**Which of the crystals of space group Imm2 has the wanted transverse speed of sound**

Our goal is a transverse speed of sound of 3.726 km/s, within 0.070 km/s, among 11 crystals of space group Imm2. We run PET-OMat-S in UPET 0.3.1 on one candidate at a time. Each candidate comes with a known mean atomic mass, listed below.

| candidate | mean atomic mass (u) |
|---|---|
| Al2NiCu | 44 |
| Ga2InSbN2 | 67 |
| Al2GaIn2N5 | 42 |
| As3N5 | 37 |
| TaNbV2O8 | 42 |
| Ga2InSbP2 | 73 |
| AlCuPt | 95 |
| AlGa4Sb5 | 91 |
| Cd5TeSe3S | 96 |
| Ga2InSbAs2 | 88 |
| Si5GeC4 | 26 |

Earlier results for crystals of space group Imm2 show that those with a higher mean atomic mass mostly have a lower transverse speed of sound. We use this to guide the choice.

The first candidate is Si5GeC4, and its transverse speed of sound comes out as 5.934 km/s. Since the result is too high, the next candidate should have a higher mean atomic mass. We take Ga2InSbP2 (73 u) and get 2.511 km/s. To bring the result up, we choose Al2NiCu, whose mean atomic mass of 44 u is lower. Its result is 3.632 km/s. Since the result is too low, the next candidate should have a lower mean atomic mass. We take TaNbV2O8 (42 u) and get 3.698 km/s. With this result, the crystal we were after has been found.